### Screening crystals of the Cu3Au type that contain iridium by bulk modulus

The task is to find which of 11 crystals of the Cu3Au type that contain iridium has a bulk modulus of 191 GPa, within 6 GPa. We calculate the bulk modulus for one candidate at a time with PET-OMat-S in UPET 0.3.1. We start from the mean nearest-neighbour distance of each candidate, which earlier calculations provide. The table shows the values.

| candidate | mean nearest-neighbour distance (Å) |
|---|---|
| PdIr3 | 2.748 |
| TaIr3 | 2.775 |
| CoIr3 | 2.683 |
| CuIr3 | 2.712 |
| ZrIr3 | 2.812 |
| FeIr3 | 2.700 |
| Co3Ir | 2.558 |
| HfIr3 | 2.804 |
| Cu3Ir | 2.610 |
| NbIr3 | 2.778 |
| ScIr3 | 2.790 |

We can use a trend from earlier results here. For crystals of the Cu3Au type that contain iridium, those with a larger mean nearest-neighbour distance mostly also have a higher bulk modulus.

Our first candidate, TaIr3, gives a bulk modulus of 308 GPa. We are above the target. The next crystal, Cu3Ir, has a smaller mean nearest-neighbour distance (2.610 Å) and gives 181 GPa. To bring the result up, we choose CoIr3, whose mean nearest-neighbour distance of 2.683 Å is larger. Its result is 271 GPa. The search stops here with no hit. Judging from the results and the selection rule, the mean nearest-neighbour distance of the wanted crystal should lie between 2.610 Å and 2.683 Å, and no candidate left on the list has a mean nearest-neighbour distance in that window. For reference, the nearest value came from Cu3Ir: 181 GPa.